Which of the crystals that contain oxygen has the wanted transverse speed of sound

I am looking for a crystal among 9 crystals that contain oxygen whose transverse speed of sound is 2.933 km/s, within 0.070 km/s. Each candidate is calculated in turn with SevenNet-l3i5+D3(BJ) in SevenNet 0.13.0.

Below, the candidates are listed with their volume per atom, taken from earlier calculations.

| candidate | structure | volume per atom (Å³) |
|---|---|---|
| TaBi2AsO8 | P2/c | 15.089 |
| Mg2TiGeO6 | R3 | 10.098 |
| GeCO4 | F-43m | 15.164 |
| KAuO2 | P2_1/c | 16.150 |
| Sr4Sb2O | I4/mmm | 29.836 |
| ZrSi3Sn2O12 | P1 | 14.720 |
| RbHf2AlO6 | P4/mmm | 14.433 |
| AlNO4 | P3_221 | 10.426 |
| Ge2SnO6 | C2 | 14.690 |

For crystals that contain oxygen, those whose volume per atom is larger have mostly had a transverse speed of sound that is lower, according to earlier results. That guides which candidate comes next. I start with Ge2SnO6, which gives 1.825 km/s. Below target. The next choice is AlNO4, with a smaller volume per atom of 10.426 Å³, giving 3.627 km/s. Too high, so I pick RbHf2AlO6, whose volume per atom is larger at 14.433 Å³. Its result is 3.564 km/s. Summary after three runs: the search found no crystal. With 2.933 km/s as the target, the search rule and the results in hand place the wanted volume per atom between 14.433 Å³ and 14.690 Å³, and no remaining candidate has a value there. The closest result was 3.564 km/s, for RbHf2AlO6.